**Looking through crystals of space group P4/mmm that contain oxygen for the required maximum lasting d-shell moment**

This search covers 14 crystals of space group P4/mmm that contain oxygen. The target is a maximum lasting d-shell moment of 4.3 μB, with a tolerance of 0.2 μB, and I calculate the candidates singly with PBEsol+DMFT in w2dynamics. Before these calculations, the structures had been relaxed with r2SCAN. DMFT describes the paramagnet at 600 K. For each candidate, the maximum instantaneous d-shell moment from earlier calculations is listed below.

| candidate | max. instantaneous moment of a d shell (μB) |
|---|---|
| TiTaPb2O6 | 1.27 |
| BaTiAl2O6 | 1.18 |
| MgFeO2 | 3.86 |
| Sr2Ti2O5 | 1.31 |
| SrFeO2 | 3.84 |
| SrYFe2O5 | 4.18 |
| Ca2Co2O5 | 2.32 |
| Ca2Ni2O5 | 1.34 |
| SrNi3O4 | 1.90 |
| SrLaFe2O5 | 4.35 |
| Ba2TiRuO6 | 1.78 |
| SrMn3O4 | 4.77 |
| CaNiO2 | 1.83 |
| LaTiAl2O6 | 1.27 |

For crystals of space group P4/mmm that contain oxygen, the maximum lasting d-shell moment is mostly larger where the maximum instantaneous d-shell moment is larger, according to earlier results. This guided my choice. I started with LaTiAl2O6. Its maximum lasting d-shell moment comes out as 1.0 μB. The value is too low. So the next pick is SrFeO2, whose maximum instantaneous d-shell moment is larger, at 3.84 μB. It gives 3.8 μB. From a linear estimate over the last two runs, the maximum instantaneous d-shell moment should be about 4.30 μB. The closest remaining candidate is SrLaFe2O5 at 4.35 μB, which gives 4.3 μB. I therefore ended the search here, since this is the crystal I set out to find.